To find the pressure at which TiCu (P4/nmm) has a c-axis Drude plasma energy of 3.704 eV (within 0.009 eV), I ran r2SCAN calculations in the unnamed plane-wave code. We can run the calculations at 0, 1.5, 3, 4.5 and 6 GPa and at no other setting.

A first calculation at 0 GPa returns 3.639 eV.

The opening run was at the limit of the settings and gave too low a value. All other settings are therefore on the same side, and 3 GPa came next. It returned 3.721 eV.

With the target between the values at 0 GPa and 3 GPa, the next setting is 1.5 GPa. The result there is 3.677 eV.

The target of 3.704 eV lies between the results for the neighbouring settings 1.5 GPa and 3 GPa, but neither is within the tolerance. The closer one is 3 GPa, at 3.721 eV. A straight line between the two results reaches the target at about 2.4 GPa.

Below is each run in turn, in the same order as in the text above.

```
pressure (GPa),c-axis Drude plasma energy (eV)
0,3.639
3,3.721
1.5,3.677
```